We determine the strain along [100] under uniaxial stress at which V2O5 (P2_1/m) has a minimum direct gap of 1.824 eV. The tolerance is 0.005 eV. Calculations use TPSS as implemented in VASP 6.6.1. All structures had been relaxed with r2SCAN+D3(BJ) before these calculations. Calculations are available only at -1.2, 0, +1.2 and +2.4 %.

We start at 0 %. This gives 1.856 eV. This value is too high. One run does not show the direction, so we try -1.2 %. It gives 1.821 eV. The search is complete after two runs, as this result lies within the tolerance.